## Adjusting biaxial strain in the (100) plane to obtain a given density for TiNb2N3 (Immm)

The aim is to find, by calculation with PET-OMat-S in UPET 0.3.1, the biaxial strain in the (100) plane for which the density of TiNb2N3 (Immm) equals 7.111 g/cm³ within 0.020 g/cm³. Calculations are available at -3, -1.5, 0, +1.5 and +3 % and at no other settings.

The first run, at +3 %, gives 6.988 g/cm³. So far the result is too low. It is known that stretching a crystal usually lowers its density, and this points the search toward +1.5 %. The value there is 7.102 g/cm³. The target of 7.111 g/cm³ is thereby met within the tolerance, after two runs in all.